The aim here is to find the thickness of a film with (100) faces at which the mean nearest-neighbour distance of BPS4 (I-4) comes to 1.933 Å, within 0.001 Å. Each step is an r2SCAN calculation run in VASP 6.6.1. Calculations are available only at 5.3, 7.9, 10.6 and 13.2 Å, so the answer has to be one of these settings.

The search opens with a run at 13.2 Å, which gives 1.940 Å.

Starting from the end of the range gave a value that was too high. That leaves settings on one side only. With 10.6 Å the result is 1.938 Å.

We are closer but not there yet. Going further, to 7.9 Å, yields 1.933 Å.

This lies within the tolerance, so 1.933 Å counts as reached after three runs in total.

The runs described above are listed below in the order in which they were carried out.

```
thickness (Å)  mean nearest-neighbour distance (Å)
13.2                                         1.940
10.6                                         1.938
7.9                                          1.933
```